### Which of the crystals of three elements meets a set volume per atom

Among 11 crystals of three elements, one with a volume per atom of 21.6 Å³, within 0.6 Å³, was sought. Candidates were calculated one after another with LDA in VASP 6.6.1.

The mean atomic mass of each candidate was already known and is listed below.

```
candidate	mean atomic mass (u)
LaMgO3 (cubic perovskite)	42.2
ScCo3B2 (P6/mmm)	40.6
Mg2ZnO3 (P-3m1)	27.0
GeSb4Te7 (P-3m1)	121.1
Zr3TiO8 (Pm-3m)	37.5
LiFeP (P4/nmm)	31.3
LaIrSi (P2_13)	119.7
YAlCu (P-62m)	59.8
SrAlSi (P-6m2)	47.6
NaLaS2 (R-3m)	56.5
ZnGaAs2 (I-42d)	71.2
```

The choice of candidates followed a trend seen in earlier results for crystals of three elements: where the mean atomic mass was higher, the volume per atom was mostly larger as well.

The search began with GeSb4Te7, which gave 29.8 Å³.

Since the value exceeded the target, YAlCu was chosen for its lower mean atomic mass of 59.8 u. Its result was 18.0 Å³.

From the last two points, a straight line gave about 78.5 u for the mean atomic mass at the target. ZnGaAs2, with 71.2 u, was nearest among those left and gave 21.6 Å³.

This crystal met the target, so the search stopped here.